### Finding the share of Sn replaced by Zr at which SrSnO3 (I4/mcm) reaches a chosen lattice parameter c

This part asks at which share of Sn replaced by Zr the lattice parameter c of SrSnO3 (I4/mcm) comes to 8.415 Å, with a tolerance of 0.005 Å. To answer this, calculations were run with SevenNet-0+D3(BJ) in SevenNet 0.13.0. No settings other than 0, 25, 50, 75 and 100 % can be used in the calculations.

Starting at 75 %, the calculated value is 8.381 Å.

Because the result is too low and the direction is not yet known, a second run is made at 25 %. This gives 8.322 Å.

The last step went the wrong way, so the next run is at 100 %, on the other side. It gives 8.418 Å.

This is within the tolerance of the target, so the search ends here.

If the runs are interpolated, the setting for exactly 8.415 Å comes out as about 98.0 %.